### A wanted band gap for TiSi3O8 (C2/m): finding the right biaxial strain in the (010) plane

For TiSi3O8 (C2/m), a band gap of 1.84 eV is wanted, with a tolerance of 0.01 eV. The biaxial strain in the (010) plane is changed from run to run, and the band gap is calculated each time with PBE in VASP. The choice of settings is limited, since a run can be set up only at 0, +0.75, +1.5 and +2.25 %.

To begin with, a calculation is made at +0.75 %. It gives 1.79 eV.

So far the value is too low. One run is not enough to show which way to go, so the calculation is repeated at +1.5 %, giving 1.84 eV.

The difference from the target, 1.84 eV, is now within the tolerance, so the search can be ended.